## Search among crystals that contain zirconium for a set density of states near the Fermi level

Which of these 13 crystals that contain zirconium has a density of states near the Fermi level of 0.17 states/eV per atom, within 0.01 states/eV per atom? We calculate the density of states near the Fermi level one candidate at a time, using r2SCAN in the unnamed code. Earlier calculations give the volume per atom of each candidate:

| candidate | structure | volume per atom (Å³) |
|---|---|---|
| ZrHf2VN4 | P3m1 | 11.0 |
| ZrSi2 | fluorite | 20.7 |
| Zr2Cu | I4/mmm | 19.3 |
| Zr2WN3 | P-3m1 | 11.3 |
| ZrHfAl4 | F-43m | 17.3 |
| ZrH2 | fluorite | 9.2 |
| ZrCdO3 | cubic perovskite | 13.8 |
| Zr3C2 | P-3m1 | 15.7 |
| ZrTiGe | R3m | 20.3 |
| ZrAl | Cmcm | 19.6 |
| ZrTi3N2 | Amm2 | 13.2 |
| Ba2ZrNbO6 | P4/mmm | 14.3 |
| ZrCrN2 | P4/mmm | 10.9 |

Guide for the choice: among crystals that contain zirconium, a larger volume per atom has mostly come with a higher density of states near the Fermi level in earlier results.

Run 1 is ZrHfAl4. The density of states near the Fermi level comes out at 0.32 states/eV per atom. Too high, so we look for a smaller volume per atom. ZrCdO3 has 13.8 Å³. It gives 0.18 states/eV per atom. The target was 0.17 states/eV per atom. This crystal meets it, so the search stops.